**Finding the strain along [001] under uniaxial stress that gives Si2GeSn (Pmm2) a desired volume per atom**

At which strain along [001] under uniaxial stress does the volume per atom of Si2GeSn (Pmm2) come to 24.04 Å³, within 0.01 Å³? We settle this by calculations with PBEsol in GPAW. Calculations are available only at the following settings: 0, +1, +2 and +3 %.

A first calculation at 0 % yields 23.94 Å³. The value so far is too low. Since stretching a crystal usually gives it more volume, the next setting to try is +2 %, which gives 24.14 Å³. A linear estimate from the last two points puts the target near +1.0 %, so we run at +1 %, the closest setting, and obtain 24.04 Å³. Since this agrees with 24.04 Å³ within the tolerance, the search is complete after three runs.